The search covers 13 crystals that contain aluminium, looking for a band gap of 1.79 eV within 0.10 eV. I calculated the band gap for one candidate at a time, with PBE in CP2K. The crystal structures themselves had been relaxed beforehand with a different method, r2SCAN.

Before starting, we already had the mean atomic mass for all candidates, given in the following table.

```
candidate,mean atomic mass (u)
TaAlO4 (Cmmm),45
SrAl2B2O7 (R32),23
V12AlSn3 (Pmmm),62
BaZrAl2O6 (I-42m),38
Nb3AlCN3 (Pmm2),45
TiAl4Mo (Amm2),42
MgAl2C2 (P-3m1),20
AlGaIn6Te8 (Amm2),113
SrZrAl2O6 (I-42m),33
ScAlIn2N4 (Cm),45
LuAlGa2O6 (Cm),44
Ta3Al3C5 (P6_3/mmc),62
AlW (P3m1),105
```

Earlier results for crystals that contain aluminium show that those with a higher mean atomic mass mostly have a smaller band gap. That gives a sensible way to choose which candidate to try.

The first candidate is LuAlGa2O6, and its band gap comes out at 2.59 eV. That is too high, so the next candidate should have a higher mean atomic mass: V12AlSn3, with a mean atomic mass of 62 u. It gives 0.00 eV. The result is below the target. I therefore moved to a crystal with a lower mean atomic mass, namely TaAlO4 (45 u), which gives 1.84 eV. That is close enough to 1.79 eV, so the search stops with this crystal.